## Matching the mean nearest-neighbour distance of Al5B2As5P2 (R3m) to a goal through the biaxial strain in the (0001) plane

Using MACE-MPA-0 in MACE 0.3.16, we look for the biaxial strain in the (0001) plane that brings the mean nearest-neighbour distance of Al5B2As5P2 (R3m) to 2.323 Å, with a tolerance of 0.001 Å. The available settings are limited to 0, +1, +2 and +3 %.

Starting at +1 %, the result is 2.305 Å.

Our current value is too low, and stretching a crystal usually moves its atoms apart. The search therefore moves to +3 %, which gives 2.323 Å. That is within the tolerance, so the search ends here.